# Search of vanadium-doped crystals for a wanted gap between filled and empty levels

The question is which of 9 vanadium-doped crystals has a gap between filled and empty levels of 0.5 eV, within 0.1 eV. The gap between filled and empty levels is calculated with r2SCAN+rVV10 in the unnamed code, one candidate at a time.

Based on earlier calculations, the candidates have the following distance to the site's neighbours:

| candidate | crystal structure | defect | mean distance to neighbours (Å) |
|---|---|---|---|
| PbTe | rock salt | V-doped, cell of 32 atoms | 3.001 |
| Ti2GaPt2Sb | I-42d | V-doped, cell of 24 atoms | 2.863 |
| ZrPtTeS3 | P3m1 | V-doped, cell of 24 atoms | 2.566 |
| WMo2Te4Se2 | P-6m2 | V-doped, cell of 36 atoms | 2.525 |
| Y2Si2O7 | C2/m | V-doped, cell of 33 atoms | 1.778 |
| PbTiO3 | P4mm | V-doped, cell of 40 atoms | 1.904 |
| Ta3N5 | Cmcm | V-doped, cell of 48 atoms | 2.053 |
| ZnAg2SnS4 | I-42m | V-doped, cell of 32 atoms | 2.234 |
| W2TeSe3 | Imm2 | V-doped, cell of 24 atoms | 2.497 |

The choice is guided by a trend seen in earlier results for vanadium-doped crystals: a larger distance to the site's neighbours mostly goes with a smaller gap between filled and empty levels.

1. Starting with V-doped Ta3N5, the result is 1.3 eV.
2. Too high. Moving to a larger distance to the site's neighbours, the next candidate is V-doped Ti2GaPt2Sb at 2.863 Å, giving 0.3 eV.
3. The last two results, joined by a straight line, reach the target at a distance to the site's neighbours of about 2.701 Å. So next is V-doped ZrPtTeS3, with 2.566 Å, giving 0.0 eV.
4. Against expectation, V-doped ZrPtTeS3 lands further from the target, which shows that distance to the site's neighbours isn't the only factor. To bring the value up, V-doped ZnAg2SnS4 is next, as its distance to the site's neighbours is smaller (2.234 Å). The result is 0.5 eV.

It falls within the tolerance, so the crystal has been found.